We want the density of CoNiF4 (Cmmm) to come to 4.376 g/cm³, within 0.010 g/cm³, by changing the biaxial strain in the (001) plane. Calculations with MACE-MPA-0 in MACE show when it does. Keep in mind that runs can be done at 0, +1.2, +2.4 and +3.6 % and nowhere in between.

Start with 0 %: the result is 4.511 g/cm³. The current value is too high. Since stretching a crystal usually lowers its density, we choose +2.4 %, and the result is 4.381 g/cm³. That is close enough to the target of 4.376 g/cm³, and we are done after two runs.